At which strain along [0001] under uniaxial stress does Ga3AlN4 (P3m1) reach a volume per atom of 11.57 Å³, within 0.01 Å³? LAK calculations in VASP answer this. Only the settings -1.6, 0, +0.8 and +1.6 % are available for runs.

At 0 %: 11.44 Å³. The value is too low. Since stretching a crystal usually gives it more volume, the next setting is +0.8 %, which gives 11.51 Å³. The last two runs, joined by a straight line, point to about +1.49 %. At +1.6 %, the closest available, the result is 11.57 Å³. The target of 11.57 Å³ is met within the tolerance, and the search stops here.

Each run described so far appears below, first to last.

\begin{tabular}{lr}
\hline
strain (\%) & volume per atom (Å³) \\
\hline
0 & 11.44 \\
0.8 & 11.51 \\
1.6 & 11.57 \\
\hline
\end{tabular}